Calculations with rSCAN in VASP 6.6.1 were used to find which of 14 crystals of three elements has a minimum direct gap of 0.40 eV, within 0.10 eV. We calculated one candidate at a time. The calculations used structures that had previously been relaxed with r2SCAN+rVV10. The table below gives the known mean atomic mass for each candidate.

```
candidate	structure	mean atomic mass (u)
SnSb2Te4	R-3m	124.7
AlBN2	Aem2	16.5
Ge2Sb2Se5	P-3m1	87.1
GaBN2	P-6m2	27.1
GaBP2	P-6m2	35.6
GaBAs2	P-6m2	57.6
SnPbTe2	Amm2	145.3
Ge2Bi2Se5	P-3m1	106.5
W4Te7Se	P3m1	142.3
PbPTe3	R-3	124.2
GaBN2	Aem2	27.1
AlBN2	P-6m2	16.5
AlBN2	P-3m1	16.5
Mo4Te7Se	P3m1	113.0
```

For crystals of three elements, earlier results indicate that the minimum direct gap is mostly smaller where the mean atomic mass is higher. The choice of candidates follows this trend.

The first calculation, for GaBP2, gave 0.88 eV. With the result above the target, we turned to GaBAs2, whose mean atomic mass of 57.6 u is higher. It yielded 0.77 eV. From the last two results, a linear estimate puts the target at a mean atomic mass of roughly 131.6 u. Among those left, SnSb2Te4 is nearest with 124.7 u. It yielded 0.38 eV. It is therefore the crystal that was looked for. The search required three runs.